Search log for MgB2 (P6/mmm): which strain along [1-100] under uniaxial stress gives a minimum optical phonon frequency of 326 cm⁻¹, with a tolerance of 1 cm⁻¹? Each point is a PBE calculation in VASP 6.6.1. Available settings for the runs: 0, +1.5, +3 and +4.5 %, and no others.

The search starts at 0 %, which gives 335 cm⁻¹. With the starting run at the edge of the range and its value too high, all remaining candidates lie on one side. Result for +3 %: 316 cm⁻¹. Drawing a straight line through the two latest results puts the target at about +1.4 %, so +1.5 % is used as the nearest available setting. Result: 326 cm⁻¹. This meets the tolerance. Search finished.